### A crystal with a chosen band gap among crystals that contain indium

Which of 13 crystals that contain indium has a band gap of 1.34 eV, within 0.10 eV? The band gap was calculated with G0W0@PBEsol in VASP, one candidate at a time. Structures were relaxed with LDA first, and the properties were then calculated on those fixed structures with a different method.

Below are the candidates with their mean atomic mass, a property known in advance.

```
candidate  structure  mean atomic mass (u)
In2Si2O7        C2/m                  36.2
Sc3InN4         Cmmm                  38.2
InAlN2          R-3m                  42.5
Sc3InN4         Pmmm                  38.2
GaIn2P3           Cm                  65.4
Al5InN6        P-3m1                  27.8
GaIn5P6           Pm                  69.1
In3BN4          P3m1                  51.4
Sc2AlInN4       Pmmm                  36.0
In2SiGeO7         Cm                  40.2
AlGa2InS6         R3                  47.4
Al2GaInP4         Pm                  45.3
AlGaIn2O6      P-6m2                  42.2
```

Earlier data on crystals that contain indium point the way here. Those with a higher mean atomic mass mostly show a smaller band gap. The first candidate is In2SiGeO7, whose band gap comes out at 4.65 eV. Too high, so we looked for a higher mean atomic mass. The choice is GaIn2P3, whose mean atomic mass is 65.4 u, and the result is 1.49 eV. A linear estimate from the last two results points to a mean atomic mass near 66.6 u. The closest remaining candidate is GaIn5P6, at 69.1 u, which yields 1.33 eV. With 1.33 eV, GaIn5P6 lies within tolerance, so the search ends after three runs.